Effect of pressure on the lattice parameter a of CrW3O12 (Cm)

The question is which pressure brings the lattice parameter a of CrW3O12 (Cm) to 10.46 Å, within 0.02 Å. It is answered with PBEsol in VASP. The data set covers 5, 10, 15 and 20 GPa and no other settings.

Run 1 is at 15 GPa. The result is 10.32 Å.

So far the result is too low. We know that pressure usually shortens the lattice parameters. This points to 10 GPa, which gives 10.40 Å.

A linear estimate places the target at about 6.2 GPa. So the next run is at 5 GPa, which gives 10.49 Å.

The results for 5 GPa and 10 GPa lie on either side of 10.46 Å. No setting lies between them. Neither result is within the tolerance. The best one is 5 GPa, which gives 10.49 Å. A straight line gives about 6.7 GPa for the target.